## Finding the biaxial strain in its plane that gives CrPSe4 (single layer) a target electron affinity

The aim is to find the biaxial strain in its plane at which CrPSe4 (single layer) has an electron affinity of 5.189 eV (tolerance 0.010 eV). Calculations were run with PBEsol in VASP. The available settings are limited to -2.4, -1.2, 0, +1.2 and +2.4 %.

A first calculation at 0 % returns 5.086 eV. Too low so far. To establish the direction, a second point is taken at +2.4 %, which yields 5.194 eV. This meets the target within the tolerance, and the search finished after two runs. Between the runs, an interpolated estimate for exactly 5.189 eV is +2.29 %.